# Going through films that contain cadmium to match an ionisation energy

Which of 16 films that contain cadmium has an ionisation energy of 5.29 eV, within 0.05 eV? To find out, we run r2SCAN calculations in VASP, one candidate per run. So we start from what earlier calculations give for the mean nearest-neighbour distance of each candidate:

| candidate | crystal structure | film | mean nearest-neighbour distance (Å) |
|---|---|---|---|
| MgCdTe2(11-20) | R3m | 9.2 Å | 2.76 |
| CdBiS2Br(100) | C2/m | 13.3 Å | 2.60 |
| ZnCdSe2(010) | Pmc2_1 | 7.2 Å | 2.50 |
| CdSe(10-10) | wurtzite | 7.6 Å | 2.59 |
| CdSnPbTe3(11-20) | P3m1 | 4.4 Å | 2.91 |
| Cd2SeS(11-20) | P3m1 | 4.2 Å | 2.50 |
| CdHgTeS(11-20) | P3m1 | 4.4 Å | 2.54 |
| In4CdP4Se(11-20) | R3m | 8.4 Å | 2.52 |
| CdHgS2(100) | Pca2_1 | 3.6 Å | 2.46 |
| KCdSb(100) | P4/nmm | 9.6 Å | 3.09 |
| Cd2HgTe2Se(11-20) | P3m1 | 4.5 Å | 2.68 |
| CdF2(111) | fluorite | 12.5 Å | 2.34 |
| Cd3TeSe2(10-10) | P6_3mc | 7.6 Å | 2.64 |
| Cd3SeS2(100) | Imm2 | 8.4 Å | 2.51 |
| Tl2CdGeTe4(100) | I-42m | 4.2 Å | 2.88 |
| CdSnAs2(110) | I-42d | 8.6 Å | 2.60 |

We can lean on earlier results here. For films that contain cadmium, a larger mean nearest-neighbour distance mostly comes with a lower ionisation energy. The first candidate is CdHgS2(100), and it gives 5.74 eV. That is too high, so a crystal with a larger mean nearest-neighbour distance comes next: CdHgTeS(11-20), with a mean nearest-neighbour distance of 2.54 Å. It gives 5.82 eV. Here the rule of thumb fails, since CdHgTeS(11-20) ends up further from the target, so something besides the mean nearest-neighbour distance plays a part. To lower the result, a candidate with a larger mean nearest-neighbour distance was selected: Cd3TeSe2(10-10), with 2.64 Å. It gives 5.58 eV. Taking a straight line through the last two results, the target lands at a mean nearest-neighbour distance near 2.76 Å, so we try MgCdTe2(11-20), at 2.76 Å, and get 5.85 eV. That didn't go as expected. With MgCdTe2(11-20) we landed further from the target, so clearly the mean nearest-neighbour distance isn't all that matters. As the value exceeds the target, the next candidate should have a larger mean nearest-neighbour distance. This is Tl2CdGeTe4(100), at 2.88 Å, which gives 5.32 eV. This is the crystal that meets 5.29 eV, and we stop.